### The strain normal to the plane of Co4Pd (I4/mmm) as a function of biaxial strain in the (100) plane

The goal is a strain normal to the plane of -0.63 % for Co4Pd (I4/mmm), within 0.10 %. We vary the biaxial strain in the (100) plane and calculate with MEAM in LAMMPS 22 Jul 2025. Calculations are available only at -1.5, -0.75, +0.75 and +1.5 %.

At -1.5 %, the result is 1.33 %.

The current result is too high. It is known that a crystal that is stretched in a plane usually gets thinner across it. The search therefore moves to -0.75 %, which gives 0.64 %.

The last two runs suggest, by a straight line, about +0.63 %. The closest setting we can use is +0.75 %. It yields -0.59 %.

With -0.59 % at +0.75 %, the target of -0.63 % is met after three runs.